The task is to find a crystal with a surface energy of 0.40 J/m², within 0.04 J/m². There are 13 films that contain calcium to choose from. We calculate them one by one with PET-OMat-S in UPET 0.3.1.

We already have the mean nearest-neighbour distance for all candidates from earlier calculations. They are listed below.

| candidate | crystal structure | film | mean nearest-neighbour distance (Å) |
|---|---|---|---|
| CaC2(010) | C2/c | 8.2 Å | 1.6762 |
| Ca2ZnPt(010) | Amm2 | 6.3 Å | 2.7567 |
| Sr2Ca2Bi2O(100) | Imm2 | 9.6 Å | 2.7422 |
| CaNi2Si(10-10) | P6_3/mmc | 10.3 Å | 2.4489 |
| CaMg(11-20) | R-3m | 11.1 Å | 3.3544 |
| SrCa5(100) | C2/m | 6.5 Å | 3.7913 |
| Cs2CaZnBr6(110) | Fm-3m | 11.8 Å | 2.8332 |
| Ca2SbBr(11-20) | P-6m2 | 10.6 Å | 3.0586 |
| CsRb4Ca2As3(100) | I4/mmm | 5.5 Å | 3.2864 |
| CaAl2GaAs(11-20) | P3m1 | 4.2 Å | 2.6391 |
| CaZn2Sb2(11-20) | P-3m1 | 8.8 Å | 2.7847 |
| Ca2Pd2Ge(100) | Fdd2 | 4.9 Å | 2.6585 |
| CaFe2As2(101) | I4/mmm | 11.0 Å | 2.4605 |

Earlier results for films that contain calcium show a pattern. Those with a larger mean nearest-neighbour distance mostly have a lower surface energy. We use this to choose the next candidate.

We start with CaAl2GaAs(11-20). The result is 0.65 J/m². This lies above the target. So we move to a larger mean nearest-neighbour distance. Cs2CaZnBr6(110) has 2.8332 Å and gives 0.18 J/m². The straight line through the last two results reaches the target at a mean nearest-neighbour distance of about 2.7423 Å, and Sr2Ca2Bi2O(100) (2.7422 Å) is closest among those left. It gives 0.56 J/m². The result is too high. A crystal with a larger mean nearest-neighbour distance should help. We choose CaZn2Sb2(11-20), at 2.7847 Å, and get 0.41 J/m². It is within the tolerance, so the search ends with this crystal.